At which pressure would the lattice parameter a of GaAlAs2 (P3m1) come to 4.038 Å, within 0.002 Å? We answered this with PET-OMat-S runs in UPET. The available runs covered 0, 0.5, 1, 1.5 and 2 GPa and no other settings.

A first run at 0 GPa gave 4.052 Å.

So far the value had been too high. As pressure usually shortens the lattice parameters, the search continued at 0.5 GPa, where the result was 4.042 Å.

The change was in the right direction but too small, so we went on to 1 GPa, which gave 4.032 Å.

The target of 4.038 Å fell between the results of two adjacent settings, 0.5 GPa and 1 GPa. Neither was within the tolerance, so the search found no setting. The closest result, 4.042 Å, came from 0.5 GPa. A linear estimate placed the target near 0.70 GPa.